Among 10 crystals of space group R-3m, a crystal with a Debye temperature of 451.61 K within 10.00 K is sought. The Debye temperature is obtained for one candidate after another from SevenNet-l3i5 calculations in SevenNet 0.13.0.

For each candidate, the mean nearest-neighbour distance is already known from previous calculations and is listed below.

| candidate | mean nearest-neighbour distance (Å) |
|---|---|
| Pb2SeS | 3.039 |
| Nb5Al2C3 | 2.335 |
| TiMo2B6 | 1.966 |
| Ca3La3Pb2 | 3.588 |
| Cs3K2AgSb2 | 3.396 |
| KYF4 | 2.326 |
| Hf4TiN5 | 2.237 |
| Na4LiF5 | 2.280 |
| NaTaP2 | 2.623 |
| Ti2Al3 | 2.790 |

Earlier results for crystals of space group R-3m show that those with a larger mean nearest-neighbour distance mostly have a lower Debye temperature. This guides the choice of the next candidate.

1. For NaTaP2, the first candidate, the calculated Debye temperature is 275.87 K.
2. To raise the result, the next crystal has a smaller mean nearest-neighbour distance: TiMo2B6, at 1.966 Å. Its calculation gives 601.62 K.
3. A linear estimate from the last two results places the target near a mean nearest-neighbour distance of 2.269 Å. The closest remaining candidate is Na4LiF5, at 2.280 Å. Its result is 448.95 K.

This is the crystal in question, and no further candidates are examined.